**How biaxial strain in the (001) plane controls the volume per atom of Nb2AsP (Pc)**

We look for the biaxial strain in the (001) plane that gives Nb2AsP (Pc) a volume per atom of 16.914 Å³, to within 0.020 Å³. Each run is a PET-OMat-S calculation in UPET. For this search, the available settings are -2.25, -1.5, -0.75 and 0 %. Values in between cannot be calculated.

The search begins at 0 %, with a result of 17.026 Å³. Our value is too high. Because stretching a crystal usually gives it more volume, the search moves toward -1.5 %. That run gives 16.782 Å³. Next comes a linear estimate. The last two runs point to about -0.69 %. At -0.75 %, the closest setting, the result is 16.904 Å³. That is close enough to 16.914 Å³. The search stops after three runs.

The next table collects the runs described above. Their order is the order in which they were made.

| strain (%) | volume per atom (Å³) |
|---|---|
| 0 | 17.026 |
| -1.5 | 16.782 |
| -0.75 | 16.904 |